For Zn4CdSe5 (I-4m2), we look for the strain along [110] under uniaxial stress that gives a volume per atom of 23.784 Å³ (within 0.010 Å³). Calculations with Stillinger-Weber in LAMMPS 22 Jul 2025 will tell us. The available settings are -0.8, 0, +0.8 and +1.6 %. No values in between can be computed here.

We start at 0 %. The result is 23.703 Å³. We are too low at the moment. Recall that stretching a crystal usually gives it more volume. This points us to +0.8 %, which gives 23.760 Å³. We are closer, yet not there. Going further, to +1.6 %, we get 23.815 Å³. The search ends without a match. Settings +0.8 % and +1.6 % are neighbours, and the target of 23.784 Å³ falls between their results. Neither result is close enough. The nearer one is +0.8 %, at 23.760 Å³. Drawing a straight line between them, we would expect the target at about +1.15 %.